### Selecting one of the sheets that contain zirconium by band gap

Which of 8 sheets that contain zirconium has a band gap of 1.78 eV, within 0.03 eV? I calculated the band gap with LDA in SIESTA 5.4.2, one candidate at a time. Earlier calculations give the mean nearest-neighbour distance of all candidates, as listed below.

```
candidate          form  mean nearest-neighbour distance (Å)
ZrSnTe2S2  single layer                               2.6599
Zr2HfSe6   single layer                               2.6513
Zr3TeSeS4  single layer                               2.5802
Zr3Se5S    single layer                               2.6181
ZrHfS4         4 layers                               2.5162
ZrNCl          2 layers                               2.3131
ZrSn2S6        2 layers                               2.5575
ZrSnSe4        2 layers                               2.6831
```

For sheets that contain zirconium, earlier results indicate that a larger mean nearest-neighbour distance mostly goes with a smaller value of band gap, and I chose the candidates with this in mind. I started with Zr3Se5S, which gives 0.40 eV. Too low, so I looked for a smaller mean nearest-neighbour distance and took ZrNCl (2.3131 Å). The result is 1.76 eV. So this is the crystal that the search was meant to find, reached after two runs.